### Crystals of space group I-4m2 that contain arsenic: a search by band gap

Which of 9 crystals of space group I-4m2 that contain arsenic has a band gap of 0.575 eV, within 0.070 eV? The band gap is calculated for one candidate at a time, with r2SCAN in VASP. The structures come from an earlier relaxation with PBEsol.

Known values of the mean atomic mass for all candidates:

| candidate | mean atomic mass (u) |
|---|---|
| Ga2InSb2As | 95.45 |
| Al7SbAs6 | 54.30 |
| LiCr4AsO8 | 29.85 |
| AlGa2AsP2 | 50.55 |
| Al2BAs3 | 48.26 |
| AlGa2As2P | 57.87 |
| CaCoNiAs2 | 61.51 |
| Al3Ga4SbAs6 | 66.51 |
| Al3Ga2As4N | 53.41 |

For crystals of space group I-4m2 that contain arsenic, those with a higher mean atomic mass mostly have a smaller band gap. This guides the choice. The first candidate is AlGa2As2P. Its band gap comes out as 1.772 eV. That is too high. So a crystal with a higher mean atomic mass is next: Ga2InSb2As, with 95.45 u. It gives 0.000 eV. Too low. Next is Al3Ga4SbAs6, whose mean atomic mass is lower (66.51 u). The result is 1.163 eV. Result: no crystal found. The runs so far and the search rule place the mean atomic mass between 66.51 u and 95.45 u. No untried candidate lies in that range. The closest value came from Ga2InSb2As, with 0.000 eV.